# Pressure as a control on the volume per atom of YPtSb (half-Heusler)

Using rSCAN in VASP 6.6.1, we look for the pressure that brings the volume per atom of YPtSb (half-Heusler) to 23.571 Å³, within 0.020 Å³. The answer has to come from a fixed set of settings, because runs are possible only at 0, 0.5, 1, 1.5 and 2 GPa.

The first run, at 0 GPa, gives 23.794 Å³. The last value is too high, and pressure lowers the volume per atom. So we step to 0.5 GPa, where the calculation returns 23.686 Å³. A straight line through the last two runs reaches the target at about 1.03 GPa. The nearest available setting is 1 GPa, which gives 23.579 Å³. The result matches 23.571 Å³ within the tolerance, which ends the search.